Using rev-vdW-DF2 in CP2K 2026.2, runs at several settings of pressure are made until the density of Hf2Sn2TeS7 (Cm) lies within 0.030 g/cm³ of 5.796 g/cm³. Only the following settings are available: 0, 2, 4 and 6 GPa.

Run one is made at 6 GPa and gives 5.980 g/cm³. Known from physics: pressure raises the density. With the current value too high, the search moves to 4 GPa and obtains 5.786 g/cm³. That result is close enough to the target of 5.796 g/cm³, and the search stops after two runs. Between the runs, an interpolation gives about 4.10 GPa for exactly 5.796 g/cm³.